The aim was to find, among 13 crystals of four elements, a crystal whose elastic constant C13 equals 24 GPa to within 4 GPa. Each candidate was calculated in turn using GFN1-xTB in tblite 0.8.0. For reference, the previously calculated mean nearest-neighbour distance of each candidate is given in the table.

```
candidate	mean nearest-neighbour distance (Å)
Al2Ga6As7P (P3m1)	2.4555
TiVCN (P4/mmm)	1.9886
AlGa5As4P2 (R3)	2.4353
NbWMo2S8 (P3m1)	2.4368
AlGa4As4N (I-4m2)	2.3599
AlGa2In2P5 (R3m)	2.4342
YGa6InN8 (P-42m)	2.0019
AlGaInAs3 (P3m1)	2.4755
AlB3AsP3 (P3m1)	2.0591
NbSi3Ge3C (R3m)	2.1512
Al2Ga2BP5 (R3m)	2.2936
Co6PdPtSi8 (R3)	2.4029
Al4In3As3P4 (R3m)	2.4313
```

Among crystals of four elements, earlier results show that a larger mean nearest-neighbour distance generally goes with a lower elastic constant C13. This trend guided the choice of candidates.

For the first candidate, NbWMo2S8, the calculation gave 13 GPa. To raise the value, a candidate with a smaller mean nearest-neighbour distance was selected. AlGa4As4N, with 2.3599 Å, gave 48 GPa. Joining the last two results by a straight line gives a mean nearest-neighbour distance of approximately 2.4126 Å for the target. The candidate nearest to this, Co6PdPtSi8 (2.4029 Å), returned 122 GPa. The calculation for Co6PdPtSi8 moved the result in the wrong direction, showing that other factors besides the mean nearest-neighbour distance play a part. The search went on. To lower the value, a candidate with a larger mean nearest-neighbour distance was selected. AlGa5As4P2, with 2.4353 Å, gave 27 GPa. As the value lies within the tolerance, this is the crystal sought, found after four runs.